Screening crystals that contain copper for a target density

Our task is to find, among 14 crystals that contain copper, a crystal whose density is 9.3 g/cm³, within 0.3 g/cm³. Each candidate is calculated in turn with PET-OMat-S, using UPET.

We start from the mean atomic mass of the candidates, known in advance and given in the following table.

| candidate | structure | mean atomic mass (u) |
|---|---|---|
| V2CuO6 | P-1 | 29 |
| CoNi5CuPt | I2_12_12_1 | 76 |
| Cu3Au2PdSn2 | Pm | 116 |
| Sc3AlCu2 | P4/mmm | 48 |
| NiCu4Ag2Pt | P4/mmm | 90 |
| Cu3SbS4 | I-42m | 55 |
| InTlCu2S4 | I-4 | 72 |
| Ca2CuS3 | P-6 | 40 |
| TiCoCuAg | P4mm | 70 |
| NaLi2CuMoSe4 | P-42m | 57 |
| Ta2Cu5Rh | Amm2 | 98 |
| Ni2CuSn | F-43m | 75 |
| Li2Cu2SnS4 | I-42m | 43 |
| TiCuMo | P4/nmm | 69 |

We let earlier results for crystals that contain copper guide the choice. In those, a higher mean atomic mass mostly came with a higher density.

Our first candidate, CoNi5CuPt, has a density of 11.0 g/cm³. The value lies above the target. Moving to a lower mean atomic mass, we calculate TiCoCuAg, whose mean atomic mass is 70 u, and get 8.1 g/cm³. A linear estimate from the last two results points to a mean atomic mass of about 72 u. Of those left, InTlCu2S4 is nearest at 72 u. It gives 5.3 g/cm³. Here the rule of thumb fails: the result for InTlCu2S4 moved away from the target. The mean atomic mass alone does not fix the outcome, and we keep searching. Since we are below the target, we choose a crystal with a higher mean atomic mass. Ni2CuSn, at 75 u, gives 9.3 g/cm³. That is close enough to the target of 9.3 g/cm³, so this crystal is our answer.